# Dependence of the minimum direct gap of GaIn3Se4 (P3m1) on the strain along [1-100] under uniaxial stress

The aim is to find the strain along [1-100] under uniaxial stress at which the minimum direct gap of GaIn3Se4 (P3m1) reaches 0.39 eV, within 0.01 eV. Calculations with PBEsol+D3(BJ) in SIESTA are used to answer this. All structures had first been relaxed using PBE+D3(BJ), and these calculations start from the relaxed geometries. Calculations are available only at the settings -2, -1, 0 and +1 %.

The initial run is made at -1 % and gives 0.33 eV. Since the result is too low and its dependence on the setting is not yet known, a second calculation is made at 0 %, giving 0.27 eV. The last two results, joined by a straight line, point to about -2.0 %. Since the nearest available setting is -2 %, the next run is made there. It gives 0.39 eV. The result falls within the tolerance, which ends the search after three runs.